Adjustment of biaxial strain in the (001) plane to reach a specified volume per atom for MgZnO2 (Pmn2_1)

This search addresses the biaxial strain in the (001) plane at which MgZnO2 (Pmn2_1) attains a volume per atom of 11.62 Å³ (tolerance 0.02 Å³), using VASP at the PBEsol level. The search was confined to the discrete settings -2, -1, 0, +1 and +2 %.

The first run, at 0 %, gives 11.86 Å³.

The current value was too high. Given that stretching a crystal usually gives it more volume, a run at −1 % was carried out, and 11.74 Å³ was found.

From a straight line through the two most recent results, the target is expected at about −2.0 %. At −2 %, the nearest available setting, 11.62 Å³ is obtained.

The tolerance is therefore satisfied, and the search was completed after three runs.